Using PBEsol in CP2K, we go through 12 crystals that contain germanium one by one, looking for a minimum direct gap of 1.679 eV within 0.100 eV. For the structures, we relied on a prior relaxation with r2SCAN.

Below is the mean atomic mass for all candidates, known before the search starts.

```
candidate	mean atomic mass (u)
Si3Ge3N8 (P-6)	29.59
Ca3HfGeO7 (I4mm)	40.28
Si3Ge2 (C2/m)	45.90
ZrSiGe2O6 (Amm2)	36.06
Hf2SiGeO8 (Imm2)	48.81
HfGeO4 (Cmmm)	52.52
GeSe2O6 (P2_1/c)	36.29
Li4GeCO6 (C2)	17.37
TiGeO4 (P321)	30.75
HfGeO4 (R-3m)	52.52
Si2GeSnO8 (Immm)	31.29
SiGeO4 (P-42_1m)	27.45
```

Earlier results for crystals that contain germanium show that those with a higher mean atomic mass mostly have a smaller minimum direct gap, which helps choose where to look next.

The search begins with TiGeO4. Its minimum direct gap is 3.812 eV.

Being too high, this points towards a higher mean atomic mass. The candidate HfGeO4 (Cmmm), with a mean atomic mass of 52.52 u, gives 1.610 eV.

That matches the target of 1.679 eV, and the search ends after two runs.